Problem: find the share of Ga replaced by Al for which the lattice parameter a of Ga2O3 (C2/m) is 12.292 Å, within 0.020 Å. Method: calculations with PET-OMAD-S, carried out in UPET. Keep in mind that the crystal can be computed at 0, 25, 50, 75 and 100 % only.

A first run is made at 75 %, and it gives 11.954 Å. This is too low, and a single run does not show which way to go, so a second run is made at 100 %. It gives 11.811 Å. The linear estimate from the last two runs is about 16 %. The closest setting we can use is 25 %, and there the result is 12.156 Å. The last step went the right way but not far enough, so the next run is at 0 %, further on. It gives 12.292 Å. That result is close enough to 12.292 Å, and the search stops after four runs.

The table below lists every run described above, in the order in which it was made.

| share replaced (%) | a (Å) |
|---|---|
| 75 | 11.954 |
| 100 | 11.811 |
| 25 | 12.156 |
| 0 | 12.292 |